# Screening crystals of space group P2/m for a target formation energy

We looked for a crystal with a formation energy of -0.47 eV/atom, give or take 0.07 eV/atom, among 11 crystals of space group P2/m. Candidates were calculated one by one with LDA in the unnamed code. The mean atomic mass is already known for every candidate and is listed below.

\begin{tabular}{lr}
\hline
candidate & mean atomic mass (u) \\
\hline
PtSnSe2S2 & 89.31 \\
TiTaAl2 & 70.70 \\
V2IrRuO8 & 43.60 \\
CoPdTe4 & 112.63 \\
FeRuTe4 & 111.22 \\
Cu3Pt & 96.43 \\
IrRu3O8 & 51.95 \\
AgMo3 & 98.93 \\
AgW3 & 164.85 \\
TiPtSe2S2 & 77.50 \\
Ni2CuAu5 & 145.72 \\
\hline
\end{tabular}

For crystals of space group P2/m, earlier results point to a rule: a higher mean atomic mass usually means a higher formation energy. That guides the choice of candidates.

First up is AgMo3. Its formation energy comes out at 0.35 eV/atom. Too high. We move to a lower mean atomic mass and try IrRu3O8 (51.95 u), which gives -1.34 eV/atom. The last two results, joined by a straight line, point to a mean atomic mass near 76.13 u. Of the remaining crystals, TiPtSe2S2 fits best (77.50 u). Its result is -0.80 eV/atom. Going by a linear estimate through the last two results, the target needs a mean atomic mass of about 93.11 u. Next is Cu3Pt, closest at 96.43 u, which gives -0.08 eV/atom. A straight line through the last two results puts the target at a mean atomic mass of about 86.18 u. Of the crystals left, PtSnSe2S2 comes nearest (89.31 u) and gives -0.48 eV/atom. This crystal is the one we were after, and the search ends.